This search runs through 9 crystals of space group Pnc2, one PBE calculation in VASP 6.6.1 at a time, until a mean nearest-neighbour distance of 2.047 Å, within 0.010 Å, turns up.

Below, each candidate appears with its known mean atomic mass.

| candidate | mean atomic mass (u) |
|---|---|
| TiSnO4 | 38 |
| VSnO4 | 39 |
| HfSnO4 | 60 |
| GeSnO4 | 43 |
| ZrTiO4 | 34 |
| SiGeO4 | 27 |
| SnSiO4 | 35 |
| HfTiO4 | 48 |
| ZrSnO4 | 46 |

The search draws on a trend in earlier results for crystals of space group Pnc2. Those with a higher mean atomic mass mostly show a larger mean nearest-neighbour distance. ZrTiO4 goes first, with a mean nearest-neighbour distance of 1.923 Å. Since the value lies below the target, we choose HfTiO4 for its higher mean atomic mass, 48 u. Its result is 1.924 Å. That is too low, so we pick a crystal with a higher mean atomic mass: HfSnO4, with 60 u. It gives 2.050 Å. The result meets the target of 2.047 Å, so this crystal is the answer.